Screening of crystals of three elements for a target value of transverse speed of sound

The aim is to identify which of 10 crystals of three elements has a transverse speed of sound of 3.72 km/s, within 0.09 km/s. The transverse speed of sound is calculated for one candidate at a time with PET-OMAD-S in UPET. The table below lists the mean nearest-neighbour distance of the candidates, as determined in earlier calculations.

```
candidate          mean nearest-neighbour distance (Å)
Cu2ICl (P-4m2)                                    2.39
GaAlN2 (P4/mmm)                                   2.07
CaZn3O4 (Pm-3m)                                   2.20
ZnAl2Se4 (spinel)                                 2.47
InTlS2 (I4/mcm)                                   2.70
ZnPtSn2 (P-3m1)                                   2.65
ScBiS2 (C2/c)                                     2.59
Mg5Ge3H (I4/mcm)                                  2.33
MgZnSe2 (R3m)                                     2.47
TiAlNi2 (Heusler)                                 2.52
```

Among crystals of three elements, a larger mean nearest-neighbour distance has mostly been found together with a lower transverse speed of sound in earlier results, and the search is guided accordingly.

A first calculation for TiAlNi2 gave a transverse speed of sound of 3.17 km/s. As the last result is too low, ZnAl2Se4, with a smaller mean nearest-neighbour distance (2.47 Å), was calculated next and gave 2.73 km/s. The value obtained for ZnAl2Se4 runs counter to the rule of thumb, indicating that the mean nearest-neighbour distance is not all that matters. The search is therefore continued. Being below the target, the result points to a smaller mean nearest-neighbour distance. For Cu2ICl (mean nearest-neighbour distance 2.39 Å), the calculation gave 1.59 km/s. This step, with Cu2ICl, went the wrong way despite the rule of thumb, and the mean nearest-neighbour distance alone clearly does not settle the matter. The search is continued. To bring the value up, the next pick had a smaller mean nearest-neighbour distance. It was GaAlN2, whose mean nearest-neighbour distance was 2.07 Å, and the result was 5.42 km/s. Joining the last two results by a straight line, the target corresponds to a mean nearest-neighbour distance of approximately 2.21 Å. The calculation for CaZn3O4, the nearest remaining candidate at 2.20 Å, gave 3.78 km/s. This crystal reproduces 3.72 km/s within the tolerance and is therefore the one that was looked for.